## A screen of crystals of space group Cmmm for a target maximum zone-centre phonon frequency without LO shift

We searched 9 crystals of space group Cmmm for a maximum zone-centre phonon frequency without LO shift of 647.8 cm⁻¹ (within 20.0 cm⁻¹). The maximum zone-centre phonon frequency without LO shift of each candidate was computed in turn with PET-OMat-S in UPET 0.3.1. The following table collects the volume per atom for each candidate, as obtained in earlier calculations.

| candidate | volume per atom (Å³) |
|---|---|
| YRh2ReSi2 | 16.45 |
| Ge3SnS4 | 21.34 |
| MgAl3 | 17.79 |
| SnTeO4 | 13.75 |
| Al4NiCu | 15.61 |
| NbRuO4 | 11.55 |
| SiGeO4 | 8.87 |
| Cd3SnS4 | 21.83 |
| MnFe7 | 11.32 |

In earlier results for crystals of space group Cmmm, candidates with a larger volume per atom mostly had a lower maximum zone-centre phonon frequency without LO shift, so we let the volume per atom steer the search. First in line is MgAl3. Its maximum zone-centre phonon frequency without LO shift is 314.9 cm⁻¹. The result falls short of the target, which points to a smaller volume per atom. We therefore take NbRuO4 (11.55 Å³) and obtain 644.4 cm⁻¹. This meets the target of 647.8 cm⁻¹ within the tolerance, so the search ends with this crystal.